**The biaxial strain in the (0001) plane at which WSeS (P-3m1) reaches a given volume per atom**

This part of the data set asks at which biaxial strain in the (0001) plane the volume per atom of WSeS (P-3m1) reaches 19.34 Å³, within 0.07 Å³. The answer comes from calculations with PBE+D3(BJ) in GPAW 26.7.0. Within this data set, results can only be looked up at -2.4, -1.2, 0, +1.2 and +2.4 %.

At 0 %, the first calculation gives 18.57 Å³. So far the value is too low. It is known that stretching a crystal usually gives it more volume. This points to +1.2 % as the next setting, and the run there gives 18.94 Å³.

A straight line through the last two runs reaches the target at about +2.5 %. The nearest available setting is +2.4 %, which gives 19.31 Å³. The result is within the tolerance, so the search stops here.